## A search over the biaxial strain in the (001) plane for a target in-plane stress of TaNbAl6 (P4/mmm)

We seek the biaxial strain in the (001) plane at which TaNbAl6 (P4/mmm) has an in-plane stress of 3.6 GPa. A deviation of 0.4 GPa is accepted. The in-plane stress is calculated with MACE-MPA-0, using MACE 0.3.16. Runs are possible at -1, -0.5, +0.5 and +1 %, and at no other setting.

The search starts at +0.5 %, which gives 1.9 GPa. So far the result is too low. It is known that more stretching needs more tensile stress. The search therefore moves to +1 %. The value there is 3.6 GPa. This lies within the tolerance of the target, so the search ends.